**Finding the biaxial strain in the (0001) plane that gives Cd2TeSe (P3m1) the wanted minimum direct gap**

Goal: find the biaxial strain in the (0001) plane at which Cd2TeSe (P3m1) has a minimum direct gap of 0.678 eV, give or take 0.004 eV. Method: r2SCAN in VASP. The runs are limited to the following settings: -1.5, 0, +1.5 and +3 %.

First run at 0 %: 0.653 eV.

Below target. To see which way to go, the next run is at +1.5 %, with 0.679 eV. That meets the target of 0.678 eV within the tolerance. The search is finished.